Calculations with PBEsol in VASP are used to determine the biaxial strain in the (001) plane at which the density of ZrNb2Pb3O9 (P4/mmm) comes to 8.65 g/cm³, within a tolerance of 0.02 g/cm³. The settings available for the runs are limited to -2, -1, 0, +1 and +2 %.

The search opens with a run at -2 %, and the result is 8.78 g/cm³. The result up to this point is too high. It is known that stretching a crystal usually lowers its density, so the setting has to be shifted accordingly, and with 0 % the calculation gives 8.54 g/cm³. Drawing a straight line through the two latest results, we expect the target near -0.9 %. We therefore run at -1 %, the closest setting available, and obtain 8.66 g/cm³. The run at -1 % gives 8.66 g/cm³, which meets the target of 8.65 g/cm³. In total, three runs were needed.